### Selection of a crystal with a given effective hole mass from crystals of two elements

Among 9 crystals of two elements, a crystal with an effective hole mass of 1.08 mₑ (tolerance 0.04 mₑ) is sought. Candidates are calculated one after the other with PBEsol using FLEUR MaX-R8.1. The calculations were performed on structures previously relaxed at the PBE level.

The table below lists the candidates together with their minimum direct gap, as obtained in earlier calculations.

```
candidate    structure  minimum direct gap (eV)
RbBr         rock salt                    4.061
GaP        zinc blende                    1.502
GaN        zinc blende                    1.502
AlAs       zinc blende                    1.669
BAs        zinc blende                    3.218
PbTe         rock salt                    0.764
MgH2              Pbcn                    3.539
NaBr         CsCl type                    3.362
PbSe         rock salt                    0.350
```

For crystals of two elements, a larger effective hole mass has mostly been found together with a larger minimum direct gap in earlier results, and candidates are chosen on this basis.

The search is begun with GaN, for which 0.32 mₑ is obtained.

Too low a value calls for a larger minimum direct gap, and MgH2, with 3.539 eV, is calculated next, yielding 1.07 mₑ.

The target, 1.08 mₑ, is met by this crystal, which is therefore the one sought.